**Locating a chosen maximum zone-centre phonon frequency without LO shift among crystals of space group Cmm2**

The goal is a crystal with a maximum zone-centre phonon frequency without LO shift of 406.1 cm⁻¹, within 20.0 cm⁻¹. The candidates are 11 crystals of space group Cmm2. We compute them one after another with PET-OMat-S in UPET.

The mean atomic mass is already known for every candidate, as listed below.

| candidate | mean atomic mass (u) |
|---|---|
| Nb2MoO8 | 37.3 |
| Mg3HgSe2S2 | 61.9 |
| Si5Sn3 | 62.1 |
| TiIr2WO8 | 62.0 |
| Al5Co3Cu4 | 47.2 |
| Zr2NbVO8 | 37.9 |
| Hf2NbVO8 | 52.4 |
| TaNbW2 | 160.4 |
| NbMo | 94.4 |
| KEuZn5Pd5 | 87.5 |
| Ti2NbVO8 | 30.6 |

Previous results on crystals of space group Cmm2 indicate that the maximum zone-centre phonon frequency without LO shift is mostly lower where the mean atomic mass is higher. The search relies on this trend.

We compute NbMo first and obtain 235.1 cm⁻¹. Since the value is below the target, we try Si5Sn3, with a lower mean atomic mass of 62.1 u. This gives 418.2 cm⁻¹. The target, 406.1 cm⁻¹, is thus met by this crystal. In total the search took two runs.